Question: at which biaxial strain in the (001) plane does Ba2TiSnO6 (P4/mmm) reach a density of 6.49 g/cm³, to within 0.01 g/cm³? The answer comes from CHGNet 0.3.0+D3(BJ) calculations run in the chgnet package. Runs exist for -0.5, 0, +0.5 and +1 % and for no other settings.

The search begins at -0.5 %, with a result of 6.57 g/cm³.

So far the result is too high. We know that stretching a crystal usually lowers its density, so the search moves to 0 %. That run gives 6.53 g/cm³.

Going by a straight line through the last two runs, the target should be at about +0.50 %. Running at the nearest setting, +0.5 %, gives 6.49 g/cm³.

That counts as a match for the target, and the search ends here after three runs.

For reference, this is the full set of runs, in the order in which we made them.

| strain (%) | density (g/cm³) |
|---|---|
| -0.5 | 6.57 |
| 0 | 6.53 |
| 0.5 | 6.49 |